This entry determines, by LDA calculations in GPAW 26.7.0, the strain along [111] under uniaxial stress at which MnSi (P2_13) attains a volume per atom of 10.82 Å³ within 0.01 Å³. For this question I am restricted to runs at -1.6, -0.8, 0, +0.8 and +1.6 %.

The run at 0 % comes first and gives 10.92 Å³. I next try -0.8 %, because the current value is too high and stretching a crystal usually gives it more volume. The run gives 10.87 Å³. From the last two runs, a straight line points to about -1.60 %. At -1.6 %, the nearest available setting, the result is 10.82 Å³. This is within the tolerance, so I stop here.